Screening crystals of space group Pmn2_1 for a target formation energy

Question: which of 16 crystals of space group Pmn2_1 reaches a formation energy of −2.773 eV/atom, to within 0.100 eV/atom? Candidates are run one after another with PBE in VASP. The table below lists the mean nearest-neighbour distance of each candidate, as found in earlier calculations.

| candidate | mean nearest-neighbour distance (Å) |
|---|---|
| Li3VO4 | 1.8208 |
| ScAlN2 | 1.9521 |
| CoNiSi2 | 2.2783 |
| NiCuPdSn | 2.6839 |
| HfWO5 | 1.9031 |
| AuPdGe2 | 2.5878 |
| NbCo2MoSi2 | 2.3775 |
| PdRuSi2 | 2.4237 |
| HfNiSi2 | 2.4620 |
| CuAgAs2Te2 | 2.5309 |
| TiSiO4 | 1.8362 |
| CoPtSi2 | 2.3405 |
| TiNbO4 | 1.9897 |
| CoPdSi2 | 2.3298 |
| Nb2VN3 | 2.1550 |
| ZrTiN | 2.1520 |

The choice is guided by earlier results for crystals of space group Pmn2_1, where the formation energy is mostly higher when the mean nearest-neighbour distance is larger.

The first candidate is CoNiSi2, with a formation energy of −0.531 eV/atom. Since that is too high, we pick TiSiO4, whose mean nearest-neighbour distance is smaller at 1.8362 Å. Its result is −2.783 eV/atom. This crystal is the one we were after, and the search ends.